### Selecting from crystals of space group Cm by refractive index

The search covers 12 crystals of space group Cm. For each candidate, Quantum ESPRESSO calculates the refractive index with PBEsol. The target is 2.02, with a tolerance of 0.05. Earlier calculations give the band gap for every candidate. They are listed below.

```
candidate  band gap (eV)
YAl3N4             2.405
BaSrHN             1.820
KPH2SO3            4.620
Cs2RbKS6           1.349
Al4As3P            1.580
AsP2N5             2.388
Al6SbAs4P          1.125
YScAlInN4          1.254
Sc2AlInN4          1.275
Mg2TeSe            1.988
GeSiC2             2.279
KNO2               2.437
```

Among crystals of space group Cm, a larger band gap mostly goes with a lower refractive index. The search uses this to choose the next candidate.

The first calculation is for KNO2. The refractive index is 1.45. The value is too low. Cs2RbKS6 is calculated next, because its band gap of 1.349 eV is smaller. The result is 2.04. This crystal meets the tolerance. The search among candidates is complete.